This section follows a search for the pressure that brings the lattice parameter c of HfPbSO2 (P4/mmm) to 5.0275 Å, with a tolerance of 0.0100 Å, based on PET-OMat-S runs in UPET. Runs are available at 0, 3, 6, 9 and 12 GPa and at no other settings, which means the setting in question can only be one of these.

The initial run is made at 3 GPa and gives 5.1107 Å. It is known that pressure usually shortens the lattice parameters. With the current value too high, this pointed the search toward 9 GPa, and the run there gave 4.9983 Å. Because the target lies between the values found at 3 GPa and 9 GPa, the next setting is 6 GPa, where the result is 5.0498 Å. The search ended without a setting inside the tolerance. Between the neighbouring settings 6 GPa and 9 GPa, the results bracket 5.0275 Å, yet both miss it by too much. The closest is 6 GPa with 5.0498 Å, while linear interpolation places the target near 7.3 GPa.